The aim is the share of Sc replaced by Pb at which ScSe (rock salt) has a bulk modulus of 95.83 GPa, to within 2.00 GPa. Calculations use PET-OMAD-S in UPET. Runs are restricted to 0, 25, 75 and 100 %, and the search is confined to these settings.

Starting at 25 %, the result is 75.34 GPa. The value is too low. One run gives no direction, so the next run is at 75 %, giving 56.50 GPa. The step took the result further from the target, so the search turns to 0 %. It gives 95.59 GPa. This is within the tolerance. The search is complete after three runs.